The strain along [100] under uniaxial stress is to be found at which Nb3Co3Si2GeSn (Pm) has a volume per atom of 15.52 Å³, within 0.01 Å³. Calculations are done with r2SCAN in the unnamed code. Runs can be performed at the following settings only: -1, 0, +1 and +2 %.

A first run at 0 % gives 15.47 Å³. So far the result is too low. It is known that stretching a crystal usually gives it more volume. The next setting was therefore +2 %, which gave 15.57 Å³. A linear estimate from the last two runs puts the target near +1.0 %. The closest setting available is +1 %, which gives 15.52 Å³. With this, the target of 15.52 Å³ is matched within the tolerance. The search ends here.